### Searching crystals of space group P1 for a target band gap

Which of these 13 crystals of space group P1 has a band gap of 2.482 eV, give or take 0.100 eV? We go through them one by one, computing the band gap with PBE in GPAW. The crystal structures were relaxed beforehand with PBEsol, and these calculations start from those structures. We already know the mean atomic mass of all the candidates:

<table>
<tr><th>candidate</th><th>mean atomic mass (u)</th></tr>
<tr><td>ZnBe2Cd3S6</td><td>51.08</td></tr>
<tr><td>Al3Ga2InN6</td><td>34.94</td></tr>
<tr><td>Al12BiSb2As3P6</td><td>49.45</td></tr>
<tr><td>Rb2Au2IBr5</td><td>109.13</td></tr>
<tr><td>Si20Ge2SnPb</td><td>43.04</td></tr>
<tr><td>Y2Al3GaN6</td><td>34.38</td></tr>
<tr><td>In12BiSb2As3P6</td><td>93.37</td></tr>
<tr><td>Ga12BiSb2As3P6</td><td>70.82</td></tr>
<tr><td>Zn2Cd3TeSeS3</td><td>77.07</td></tr>
<tr><td>HfSiGeO6</td><td>41.69</td></tr>
<tr><td>HfSi4GeN8</td><td>33.97</td></tr>
<tr><td>SiGe3As4O2</td><td>57.77</td></tr>
<tr><td>Ga4In2As3P3</td><td>68.85</td></tr>
</table>

Earlier results for crystals of space group P1 show that a higher mean atomic mass mostly goes with a smaller band gap, and we use that to pick the next candidate.

1. Beginning with Al12BiSb2As3P6, we get a band gap of 0.620 eV.
2. We're below the target, so we pick HfSi4GeN8, whose mean atomic mass of 33.97 u is lower. That gives 2.487 eV.

With that result, close to 2.482 eV, this crystal is the one the search was looking for.